For Si3Ge3N8 (P-6), the band gap should be 3.12 eV, within 0.02 eV. Which biaxial strain in the (0001) plane gives this? MS2 calculations in GPAW 26.7.0 are used to find out. Relaxation of the structures was done earlier, with PBE. The choice of setting is limited to 0, +0.5, +1 and +1.5 %.

First run: +0.5 %. Result: 3.24 eV.

The value is above the target. The direction is not yet known. A second run at +1 % gives 3.12 eV. Result: +1 % gives 3.12 eV. This is close enough to 3.12 eV. In total, two runs were made.